Screening crystals that contain antimony for effective electron mass

Among 11 crystals that contain antimony, one with an effective electron mass of 0.62 mₑ within 0.03 mₑ is sought. Candidates are calculated one after another using LDA in VASP. The table below lists the band gap of each candidate, taken from earlier calculations.

| candidate | band gap (eV) |
|---|---|
| Ta2VSbO10 (Pm) | 0.84 |
| Al2InSb2As (I-4m2) | 0.37 |
| Al3GaSbAs3 (Cm) | 0.84 |
| Al2SbAs (Pmn2_1) | 0.73 |
| ZnCdSb3I (Cc) | 0.88 |
| CuSbI4 (P2/m) | 0.40 |
| Al3In3SbAs2P3 (P31m) | 0.46 |
| K2TaSbO6 (P4/mmm) | 0.91 |
| Al2SbAs (R3m) | 0.43 |
| Li2TaSbN4 (C2/m) | 0.62 |
| Li2TaSbO6 (C2/m) | 3.28 |

Earlier calculations on crystals that contain antimony indicate that band gap and effective electron mass mostly rise together: a larger band gap usually accompanies a larger effective electron mass. The candidates are chosen accordingly.

The initial calculation, for ZnCdSb3I, yields 0.22 mₑ. This is too low, so a crystal with a larger band gap is taken next: K2TaSbO6, whose band gap is 0.91 eV. It gives 0.25 mₑ. As the result falls short of the target, the next candidate has a larger band gap. This is Li2TaSbO6, at 3.28 eV, which gives 0.61 mₑ. This crystal is therefore the one sought, and the search ends.